Tuning the band gap of SrTiO3 (cubic perovskite) by share of Ti replaced by Zr

Task: find the share of Ti replaced by Zr at which the band gap of SrTiO3 (cubic perovskite) reaches 3.2 eV, within 0.1 eV. Calculations with LDA in VASP answer this. Before these calculations, all structures had been relaxed with PBE. The available settings are 0, 25, 50, 75 and 100 %, and nothing in between can be run.

Starting at 50 % yields 2.2 eV. The value falls short of the target. To find the direction, a second run is made at 25 %. Result: 1.9 eV.

The result drifted from the target. Reversing to 75 % gives 2.6 eV. That step moved toward the target, not far enough. A run at 100 % yields 3.2 eV. That is within the tolerance of the target, so the search ends.